Here the question is which of 9 crystals of three elements reaches a Young's modulus of 105 GPa within 9 GPa, answered by calculating one candidate at a time with MACE-MPA-0+D3(BJ) in MACE.

From earlier calculations, the volume per atom is already known for every candidate. These values are collected below.

```
candidate        volume per atom (Å³)
Sc5GaN6 (P-6m2)                12.778
ZrSn3S8 (C2/m)                 22.152
WSeS (P6_3mc)                  19.459
Hg3SeS2 (C2)                   24.837
ScSbTe3 (P2/m)                 30.504
Si3GeO8 (P2/m)                  8.348
Li2ReCl6 (R-3)                 22.081
Ca3SiS (Imma)                  27.083
InBN2 (Pmn2_1)                  9.519
```

Earlier results for crystals of three elements show that those with a larger volume per atom mostly have a lower Young's modulus. This trend guided the choice of candidates. To begin, Hg3SeS2 is taken, giving a Young's modulus of 35 GPa. Below target. Next is Li2ReCl6, chosen for its smaller volume per atom (22.081 Å³), with the result 20 GPa. This step, to Li2ReCl6, took the result away from the target despite the rule of thumb, and the volume per atom is therefore not all that matters. Since the value falls short, a candidate with a smaller volume per atom comes next. That is WSeS (19.459 Å³), which gives 103 GPa. The search thus ends with this crystal, which meets the target within the tolerance.